Question: which of 16 crystals of four elements has a band gap of 1.5 eV, within 0.2 eV? We calculate the band gap with HSE06@PBE in GPAW, one candidate at a time. Before these calculations, the structures had been relaxed with PBE. The table lists the known mean atomic mass of each candidate.

```
candidate	mean atomic mass (u)
TaAlSn2O6 (P4/mmm)	54.13
Zn3CdTe2Se2 (P-4m2)	90.21
Cs3BiSbI9 (P3m1)	133.68
Si2SnCO8 (C2)	26.24
SrZrAl2O6 (Imm2)	32.88
Al4GaBAs6 (Cm)	53.17
Zn3Be3Se2S4 (Cm)	42.45
Cd2BiAsS6 (P-31c)	70.11
NaLaHf2O6 (I-42m)	61.49
Mg6SiGeSn (Imm2)	40.58
RbPH2O4 (I-42d)	22.81
Cs2LaLuS4 (C2/m)	88.49
Ca2Al7GaO14 (P1)	23.45
Sr2NbSbO6 (Pmm2)	48.59
Li2TaNbO6 (Cm)	38.37
ZrSnPb2O6 (I4mm)	72.03
```

In earlier results for crystals of four elements, mean atomic mass and band gap mostly move in opposite directions: a higher mean atomic mass, a smaller band gap. That tells us where to look.

First candidate: Si2SnCO8. Its band gap comes out at 4.8 eV. Since that is too high, we pick a crystal with a higher mean atomic mass, namely ZrSnPb2O6 at 72.03 u. It gives 3.4 eV. Too high. So next a crystal with a higher mean atomic mass: Zn3CdTe2Se2, whose mean atomic mass is 90.21 u. It gives 1.5 eV. That fits, so the search stops with this crystal after three runs.